The question was which biaxial strain in the (010) plane brings the mean nearest-neighbour distance of Ba3HfTi2O9 (Amm2) to 2.1044 Å, give or take 0.0008 Å. I answered it with r2SCAN runs in VASP. The calculations can only be done at -2.25, -1.5, -0.75 and 0 %, so those are the values to pick from.

I began with a run at 0 %. It came out at 2.1080 Å. The value is too high. From physics, stretching a crystal usually moves its atoms apart. So the next run uses -0.75 %. The result is 2.1040 Å. This lies within the tolerance of the target. The search took two runs. Between the runs, an interpolation puts exactly 2.1044 Å near -0.675 %.